## Searching crystals of space group R3 for a chosen minimum optical phonon frequency

The task is to find which of 9 crystals of space group R3 has a minimum optical phonon frequency of 84 cm⁻¹, within 3 cm⁻¹. We shall calculate the minimum optical phonon frequency with MACE-MPA-0 in MACE, taking one candidate after another. For every candidate we already know the mean atomic mass, as shown in the following table.

```
candidate   mean atomic mass (u)
LuYAl2O6                    41.4
ZnCuPb2O6                   63.9
ScAl2InSe6                  68.8
La5ScO9                     58.9
Li2TaAsO6                   36.6
TiCr3Si4                    39.5
Fe4Si3Sn                    53.3
Al3GaS6                     34.3
Ir4Si3Ge                   115.7
```

A helpful pattern from earlier results on crystals of space group R3 is that a higher mean atomic mass usually comes with a lower minimum optical phonon frequency. We follow it when choosing. First, Al3GaS6: the calculation gives 99 cm⁻¹. Since the value is too high, we look for a higher mean atomic mass. LuYAl2O6 has 41.4 u, and its result is 84 cm⁻¹. That falls within the tolerance, so the search among the crystals is complete.